## Which pressure gives GaP (zinc blende) the band gap I want

This page records a search for the pressure that brings the band gap of GaP (zinc blende) to 2.13 eV (tolerance 0.01 eV), using G0W0@PBE in ABINIT 10.8.3. All structures come from an earlier relaxation with PBEsol. Runs are possible at 0, 2, 4 and 8 GPa and at no other settings.

The first run, at 8 GPa, gives 2.04 eV. Since the starting setting was already an extreme one and the result was too low, I could only move in one direction. The next run, with 4 GPa, gives 2.10 eV.

By a straight line through the two latest results the target lies at about 2.0 GPa. At 2 GPa, the closest available, I get 2.13 eV. This lies within the tolerance, which ends the search after three runs.